This section reports on a search for the biaxial strain in the (100) plane at which TiVGe2 (Pmm2) attains a strain normal to the plane of 6.2 %, with a tolerance of 0.4 %. All runs use r2SCAN in VASP. Only the settings -3, -1.5, +1.5 and +3 % are open to calculation in the present work.

The initial run was made at +1.5 % and produced −1.7 %.

Because a crystal that is stretched in a plane usually gets thinner across it, a value that is too low indicates which side of the range to pursue. The run at −3 % was chosen on that basis and yields 6.1 %.

The tolerance is met, and the search is accordingly closed.